Matching a set value of density in a screen of crystals that contain tellurium

Among 9 crystals that contain tellurium, one with a density of 6.6 g/cm³, within 0.1 g/cm³, was sought. The density was calculated for one candidate at a time with CP2K at the PBE+D3(BJ) level.

The table below gives the previously known mean atomic mass of each candidate.

```
candidate           mean atomic mass (u)
Bi3SbTe6 (Pm)                        151
HgTe (zinc blende)                   164
Sn4TeSe2S5 (Pm)                       77
Sn4Te2SeS5 (Pm)                       81
Ga2TeS2 (I4/mmm)                      66
ZnHgTeS (P3m1)                       106
LuTe (rock salt)                     151
BaSrMgTeO6 (F-43m)                    47
In6TeSe3S2 (Cm)                       93
```

Earlier results for crystals that contain tellurium show that those with a higher mean atomic mass mostly have a higher density. This is used to guide the choice of candidates. A first calculation for LuTe gave 9.4 g/cm³. A result above the target was obtained, so Sn4TeSe2S5 was selected, having a lower mean atomic mass of 77 u. The calculation gave 5.2 g/cm³. A linear estimate from the last two results indicated a mean atomic mass of about 102 u. The nearest remaining candidate, ZnHgTeS (106 u), yielded 6.6 g/cm³. This crystal meets the tolerance and is recorded as the result of the search, which required three runs.